### Identification of a crystal with a prescribed shortest interatomic distance among crystals of two elements

Among 11 crystals of two elements, a crystal with a shortest interatomic distance of 2.144 Å within 0.050 Å is sought. The candidates are calculated one after another with PBEsol in the unnamed code. For all candidates the mean atomic mass is available beforehand, as given below.

| candidate | mean atomic mass (u) |
|---|---|
| RbCl (CsCl type) | 60 |
| MoN (NiAs type) | 55 |
| Be3P2 (P-3m1) | 18 |
| FeSb (rock salt) | 89 |
| MoP (CsCl type) | 63 |
| Cu2O (Pn-3m) | 48 |
| BeCo (CsCl type) | 34 |
| In2Ag (I4/mcm) | 113 |
| La3In (Cu3Au type) | 133 |
| BaSi2 (P-3m1) | 64 |
| AlRh (CsCl type) | 65 |

For crystals of two elements, it is known from earlier results that the shortest interatomic distance is mostly larger where the mean atomic mass is higher. This relation served as a guide in the search.

Calculation of BeCo as the first candidate yields 2.223 Å.

The value is too high, and Be3P2, having a lower mean atomic mass of 18 u, is therefore examined. It gives 2.170 Å.

The target of 2.144 Å is reached within the tolerance, and the search was completed after two runs with this crystal.